Search over 13 nitrogen-doped crystals for a gap between filled and empty levels of 3.245 eV within 0.100 eV. Method: HSE06 in the unnamed plane-wave code, one candidate per run.

Earlier calculations give the distance to the site's neighbours of each candidate:

```
candidate    crystal structure                     defect  mean distance to neighbours (Å)
BaSrCa2Sb2O               I4mm  N-doped, cell of 35 atoms                             2.44
Ca2PtO4                   Pbam  N-doped, cell of 28 atoms                             1.99
Cu2GeSe2S               Cmc2_1  N-doped, cell of 36 atoms                             1.96
Ba2LaRuO6                  P-1  N-doped, cell of 40 atoms                             1.64
MgVO3                     Cmcm  N-doped, cell of 40 atoms                             1.57
Mg2VO3                    Immm  N-doped, cell of 36 atoms                             2.08
BaGeB2O6                   R-3  N-doped, cell of 40 atoms                             1.43
SrRuTeO6                  P312  N-doped, cell of 27 atoms                             1.91
AgSbS                     Pnma  N-doped, cell of 24 atoms                             2.15
La2MgHfO6               P2_1/c  N-doped, cell of 40 atoms                             2.15
HgS                zinc blende  N-doped, cell of 32 atoms                             2.18
Cu3AsS4                 Pmn2_1  N-doped, cell of 32 atoms                             1.93
Na3InP2O8                 C2/m  N-doped, cell of 42 atoms                             1.65
```

In earlier results for nitrogen-doped crystals, distances to the site's neighbours and gaps between filled and empty levels mostly move in opposite directions, a larger distance to the site's neighbours going with a smaller gap between filled and empty levels. This guides the choice. N-doped Ba2LaRuO6 comes first and yields 1.786 eV. Too low, hence N-doped BaGeB2O6, with distance to the site's neighbours 1.43 Å, which is smaller. It gives 3.380 eV. By a straight line through the last two results, the target lies at a distance to the site's neighbours of about 1.45 Å, so N-doped MgVO3 (1.57 Å) is next: 3.180 eV. The result meets 3.245 eV within the tolerance, and this crystal is the one looked for.